The question is which of these 13 crystals of four elements has a mean nearest-neighbour distance of 1.965 Å, within 0.030 Å. The mean nearest-neighbour distance is calculated with PW91 in SIESTA, one candidate at a time.

The following list gives the mean atomic mass of each candidate, known in advance.

```
candidate     structure  mean atomic mass (u)
SrCaPb2O6        P4/mmm                  63.8
TiAlWC           P6_3mc                  67.7
TiV2WO8              Pm                  38.5
AlIn3BiAs3         Amm2                 100.6
La2BeAs2Te        P-6m2                  94.0
Al4Ga3Sb5As2        R3m                  76.8
Fe2Co2NiPd3        P2/m                  75.9
Sr3Zn6SbAs5        P31m                  76.8
SrCaHf2O6        P4/mmm                  58.1
Nb2PtIrMo4           Pm                 119.6
Na2Mg2GeSe         Pmm2                  41.0
ScAl2InN4            Pm                  33.7
ZnH2SO5             P-1                  19.9
```

For crystals of four elements, earlier results link a higher mean atomic mass to a larger mean nearest-neighbour distance in most cases. This is used to pick the next candidate.

1. The search begins with Na2Mg2GeSe, which gives 2.803 Å.
2. To bring the value down, the next candidate has a lower mean atomic mass: ZnH2SO5 (19.9 u). The result is 1.408 Å.
3. A linear estimate from the last two points places the target near a mean atomic mass of 28.3 u. The nearest candidate left is ScAl2InN4 (33.7 u), which gives 1.964 Å.

This is close enough to 1.965 Å, and the search ends here after three runs.